Setting the volume per atom of Zn2TeS (R3m) through the strain along [0001] under uniaxial stress

Here is the question. At which strain along [0001] under uniaxial stress does the volume per atom of Zn2TeS (R3m) reach 24.102 Å³, within 0.010 Å³? We answer it with PBEsol calculations in SIESTA 5.4.2. The catch is that runs exist for 0, +0.75, +1.5 and +2.25 % and for nothing in between.

The search begins at 0 %, which gives 24.020 Å³.

The value came out too low. What we know is that stretching a crystal usually gives it more volume. So +1.5 % is the sensible next step. It gives 24.177 Å³.

The last two runs define a straight line. That line reaches the target around +0.78 %. So we go to +0.75 %, which gives 24.096 Å³.

This meets the target 24.102 Å³ within the tolerance. No more runs are needed.

Below is the full list of runs. Each row is one run, in the order it was made.

| strain (%) | volume per atom (Å³) |
|---|---|
| 0 | 24.020 |
| 1.5 | 24.177 |
| 0.75 | 24.096 |